For BaPd2As2 (I4/mmm), the biaxial strain in the (001) plane giving a density of 7.803 g/cm³ within 0.010 g/cm³ is located with PET-MAD-S 1.6 calculations in UPET 0.3.1. The accessible settings are limited to 0, +1.2, +2.4 and +3.6 %.

Starting at +2.4 %, the result is 7.653 g/cm³.

Because stretching a crystal usually lowers its density, a value that is too low calls for 0 %. This gives 7.809 g/cm³. This is within tolerance of the target, and the search ends.